Among 8 crystals of two elements, one is sought whose volume per atom is 27.59 Å³, within 0.70 Å³. Each candidate is calculated in turn, using PBE+D3 in GPAW. The mean atomic mass is already known for all candidates. It is given in the table below.

\begin{tabular}{lrr}
\hline
candidate & structure & mean atomic mass (u) \\
\hline
SiS2 & CdI2 type & 31 \\
MgCl2 & R-3m & 32 \\
MgI2 & R-3m & 93 \\
BAs & zinc blende & 43 \\
LiCl & wurtzite & 21 \\
MgBr2 & R-3m & 61 \\
InSb & wurtzite & 118 \\
CdSe & wurtzite & 96 \\
\hline
\end{tabular}

For crystals of two elements, a higher mean atomic mass mostly goes with a larger volume per atom. The search uses this as a guide.

First, MgCl2 is calculated. The result is 22.64 Å³. The value is too low. So the search moves to a higher mean atomic mass. The next candidate is MgBr2 (61 u), which gives 27.11 Å³. This is the crystal that was looked for. The search ends here.